The task is to find the biaxial strain in the (100) plane at which NbMo (Cmmm) has a Fermi velocity of 7.558 ×10⁵ m/s, within 0.050 ×10⁵ m/s. Calculations with PBE in SIESTA provide the answer. You can run the calculation only at -1.5, 0, +1.5 and +3 %.

Run one uses 0 % and returns 7.408 ×10⁵ m/s.

The value is below the target. A single run gives no direction, so you try +1.5 % next and get 7.058 ×10⁵ m/s.

The last step went the wrong way, so the next run goes to the other side, to −1.5 %. It gives 7.588 ×10⁵ m/s.

This lies within the tolerance, so the search stops.